# Matching a wanted minimum direct gap within crystals that contain tungsten

We look for a crystal with a minimum direct gap of 1.40 eV, give or take 0.03 eV, among 13 crystals that contain tungsten. Each candidate is calculated in turn with LDA in SIESTA. We took the structures as relaxed with r2SCAN+rVV10 and did not relax them again.

We start from the known mean atomic mass of each candidate, listed here.

```
candidate	mean atomic mass (u)
Ag2WSe4 (I-42m)	102.2
W2TeSe3 (P3m1)	122.0
WMoTe4 (P-6m2)	131.7
WMo3S8 (Imm2)	60.7
W4TeS7 (R3m)	90.6
W3MoTe8 (Imm2)	139.0
W3Te4Se2 (P3m1)	135.5
WTe2 (P6_3/mmc)	146.3
W4Te7Se (Pm)	142.3
WMo3Te8 (Imm2)	124.4
WMoO6 (Pmn2_1)	47.0
WMoTe4 (Cm)	131.7
WMo3Se8 (Imm2)	92.0
```

In crystals that contain tungsten, as earlier results show, the minimum direct gap mostly decreases as the mean atomic mass becomes higher. This served as our guide in the search.

For W4Te7Se, the first candidate, the calculated minimum direct gap is 0.85 eV.

To bring the value up, we take Ag2WSe4, which has a lower mean atomic mass (102.2 u). This gives 1.38 eV.

This is the crystal we were looking for, so the search ends here.